Objective: identify which of 11 crystals that contain magnesium has a band gap of 2.62 eV, within 0.20 eV. The band gap is calculated for one candidate at a time with SCAN in GPAW. Structures used in these calculations had been relaxed with PBEsol. The mean atomic mass of each candidate is already known and is listed below.

| candidate | structure | mean atomic mass (u) |
|---|---|---|
| MgAl2C2 | P-3m1 | 20.46 |
| Mg3ZnO4 | Pm-3m | 25.29 |
| Mg3ZnSe4 | P-6m2 | 56.77 |
| MgPb2SeS2 | P-3m1 | 96.97 |
| K2MgH2F2 | I4/mmm | 20.36 |
| MgAu | CsCl type | 110.64 |
| MgZnO2 | Pmc2_1 | 30.42 |
| MgH2 | rutile | 8.77 |
| MgO | wurtzite | 20.15 |
| MgInAg2 | Heusler | 88.72 |
| MgCdSn2O6 | R3 | 47.01 |

Among crystals that contain magnesium, a higher mean atomic mass has mostly gone with a smaller band gap in earlier results. The next candidate is chosen on this basis.

Run 1, MgO: 4.14 eV. To lower the result, MgCdSn2O6 is chosen, whose mean atomic mass is higher (47.01 u). Its value is 2.33 eV. To raise the result, MgZnO2 is chosen, whose mean atomic mass is lower (30.42 u). Its value is 2.59 eV. This crystal is the one sought, and the search ends.